Among 12 crystals of space group C222_1, which one comes to a formation energy of -2.0744 eV/atom, within 0.1000 eV/atom? To find out, PBEsol calculations are run in VASP, one crystal at a time.

For each candidate, the mean nearest-neighbour distance is already available from earlier work. The table lists them.

\begin{tabular}{lr}
\hline
candidate & mean nearest-neighbour distance (Å) \\
\hline
AlIn2Sb3 & 2.7241 \\
NaLiAl2O4 & 1.8505 \\
SnSiO4 & 1.6876 \\
Ga3SbAs2 & 2.4874 \\
Na2CdSiO4 & 1.8702 \\
LaP3O9 & 1.5885 \\
CsCuI3 & 2.8473 \\
YGaSb2 & 2.8566 \\
SiO2 & 1.6151 \\
Ga2InAs3 & 2.4839 \\
Li2HgGeO4 & 1.8708 \\
Sc3TaO7 & 2.0155 \\
\hline
\end{tabular}

For crystals of space group C222_1, earlier results suggest that mean nearest-neighbour distance and formation energy rise together: a larger mean nearest-neighbour distance usually means a higher formation energy. This is how the candidates are chosen.

We start with Li2HgGeO4. Its formation energy comes out as -1.5945 eV/atom.

Above the target. Next is SnSiO4, with a mean nearest-neighbour distance of 1.6876 Å, which is smaller. The calculation gives -2.1096 eV/atom.

The result is within the tolerance. This is the crystal we were searching for.